The task is set for Ta3AlCo6Ir2 (Cm). At which pressure does its lattice parameter a come to 8.090 Å, within 0.005 Å? Calculations with PBEsol in VASP 6.6.1 are used to answer this. The runs are limited to 0, 3, 6 and 12 GPa.

The first run is made at 0 GPa. It gives 8.146 Å.

3 GPa is chosen next. The reason is that the current value is too high and pressure usually shortens the lattice parameters. The run at 3 GPa gives 8.118 Å.

By a linear estimate, about 6.0 GPa is needed. This is rounded to 6 GPa. There, 8.091 Å is obtained.

The tolerance is met, so no further runs are needed.